Picking a crystal by its maximum zone-centre phonon frequency without LO shift from crystals that contain platinum

Which of 10 crystals that contain platinum has a maximum zone-centre phonon frequency without LO shift of 220 cm⁻¹, within 5 cm⁻¹? I calculate the maximum zone-centre phonon frequency without LO shift with MACE-MPA-0 in MACE, one candidate at a time.

The table below lists the mean nearest-neighbour distance of each candidate, taken from earlier calculations.

| candidate | structure | mean nearest-neighbour distance (Å) |
|---|---|---|
| MnCoNiPt | Pmmm | 2.6259 |
| CoPtSiGe | Pmc2_1 | 2.3289 |
| FeNi2Pt2 | R-3m | 2.5578 |
| TiFeNiPt | P4mm | 2.5465 |
| Al4CoNiPt2 | Pm | 2.4659 |
| LaZnPt2 | P6_3/mmc | 2.7847 |
| MnNi6Pt | Pmm2 | 2.5277 |
| Mn2Ni3Pt3 | P4mm | 2.5928 |
| MnFeNiPt | P4/mmm | 2.5720 |
| Al2CoPt3 | P4mm | 2.5539 |

In earlier results for crystals that contain platinum, the mean nearest-neighbour distance and the maximum zone-centre phonon frequency without LO shift mostly move in opposite directions: a larger mean nearest-neighbour distance usually means a lower maximum zone-centre phonon frequency without LO shift. I let this guide the search.

1. I start with Mn2Ni3Pt3. The calculation gives 243 cm⁻¹.
2. The result is above the target. I therefore choose MnCoNiPt, with a larger mean nearest-neighbour distance of 2.6259 Å, and get 245 cm⁻¹.
3. Against the rule of thumb, MnCoNiPt takes me further from the target. The mean nearest-neighbour distance alone does not decide the result, and I go on. I need a lower value, so I go to a crystal with a larger mean nearest-neighbour distance. For LaZnPt2, with 2.7847 Å, I get 220 cm⁻¹.

It matches the target of 220 cm⁻¹ within the tolerance, so this is the crystal I was looking for.